Which of 16 films that contain indium has an ionisation energy of 6.31 eV, to within 0.07 eV? Each candidate is calculated in turn with PBE+D3 in CP2K. These calculations start from structures that had already been relaxed with PBE. Previously calculated values of the band gap are as follows for each candidate.

\begin{tabular}{lrrr}
\hline
candidate & crystal structure & film & band gap (eV) \\
\hline
InCuO2(11-20) & R-3m & 5.0 Å & 0.232 \\
GaInSbP(11-20) & R3m & 6.4 Å & 0.233 \\
GaIn4As3P2(100) & Imm2 & 8.5 Å & 0.899 \\
ZnAlInO4(11-20) & R3m & 6.6 Å & 1.718 \\
In2S3(10-11) & R-3c & 11.0 Å & 1.026 \\
InAlSb2(11-20) & R3m & 4.5 Å & 1.233 \\
InN(11-20) & wurtzite & 7.2 Å & 0.540 \\
Al4InN5(10-10) & – & 14 Å, In at the surface & 0.751 \\
GaInAsN(11-20) & R3m & 7.4 Å & 0.212 \\
GaInAs2(11-20) & R3m & 4.2 Å & 1.531 \\
InCuSe2(110) & I-42d & 6.2 Å & 0.862 \\
GaInSb2(11-20) & P3m1 & 6.8 Å & 0.568 \\
AlGaInN3(11-20) & P3m1 & 4.9 Å & 0.748 \\
In2PN(11-20) & P3m1 & 5.8 Å & 0.567 \\
GaInS3(010) & Cm & 5.8 Å & 1.869 \\
GaInBi2(11-20) & P3m1 & 7.0 Å & 0.358 \\
\hline
\end{tabular}

Earlier results for films that contain indium show that those with a larger band gap mostly have a higher ionisation energy, which guides the choice of candidate.

Starting with GaInAsN(11-20), the result is 4.50 eV. As the result is too low, the search moves to a larger band gap, choosing ZnAlInO4(11-20) (1.718 eV). This gives 6.29 eV. This is the crystal being sought, so the search ends here.